**The biaxial strain in the (001) plane that brings Ni2PdPtGe4 (Pm) to a chosen density**

The goal is to find the biaxial strain in the (001) plane at which the density of Ni2PdPtGe4 (Pm) comes to 10.03 g/cm³, give or take 0.01 g/cm³. The tool for this is PBEsol, run in VASP. The calculations could be run only at -1, 0, +1 and +2 %.

At 0 %, the first calculation yields 10.12 g/cm³. The value stands too high at this point. Because stretching a crystal usually lowers its density, the right move is clear. The search goes to +1 %. There it finds 10.03 g/cm³. This result is close enough to the target of 10.03 g/cm³. The search is over after two runs.